This entry searches 14 tin-doped crystals for a substitution energy of 0.95 eV within 0.07 eV, calculating one candidate at a time by MACE-MPA-0 in MACE. For each candidate, the table gives its distance to the site's neighbours from earlier calculations.

| candidate | crystal structure | defect | mean distance to neighbours (Å) |
|---|---|---|---|
| HfO2 | P4_2/nmc | Sn-doped, cell of 24 atoms | 2.0315 |
| Al2Cu | CdI2 type | Sn-doped, cell of 27 atoms | 2.9056 |
| TiPt3 | Cu3Au type | Sn-doped, cell of 32 atoms | 2.8362 |
| Ga2InSb2As | I-4m2 | Sn-doped, cell of 30 atoms | 2.8408 |
| AlGaAsP | R3m | Sn-doped, cell of 28 atoms | 2.5874 |
| AlCuRu | half-Heusler | Sn-doped, cell of 24 atoms | 2.5358 |
| GaIn3As2P2 | P-4m2 | Sn-doped, cell of 32 atoms | 2.6799 |
| Al6Co | R-3m | Sn-doped, cell of 28 atoms | 2.5721 |
| Bi2Sb2Te4SeS | – | Sn-doped, sheet, cell of 20 atoms | 3.1083 |
| ZrAl3 | I4/mmm | Sn-doped, cell of 32 atoms | 2.9520 |
| Al2GePbI2 | – | Sn-doped, sheet, cell of 24 atoms | 2.9827 |
| MnBi2Se4 | C2/m | Sn-doped, cell of 28 atoms | 3.1926 |
| Al4GaSb2As3 | R3m | Sn-doped, cell of 30 atoms | 2.6533 |
| VCo2Si6 | P-3m1 | Sn-doped, cell of 36 atoms | 2.7121 |

For tin-doped crystals, earlier results show that a lower substitution energy mostly comes with a larger distance to the site's neighbours. This guides my choice among the candidates.

I start with Sn-doped GaIn3As2P2 and obtain 0.87 eV. That is too low, so I turn to a crystal with a smaller distance to the site's neighbours: Sn-doped Al4GaSb2As3, whose distance to the site's neighbours is 2.6533 Å. It gives 0.83 eV. This goes against the rule: Sn-doped Al4GaSb2As3 lies further from the target than before. So distance to the site's neighbours alone does not settle the matter, and I continue. To bring the value up I take Sn-doped AlGaAsP, whose distance to the site's neighbours of 2.5874 Å is smaller. It yields 1.00 eV. So this is the crystal the search was meant to find.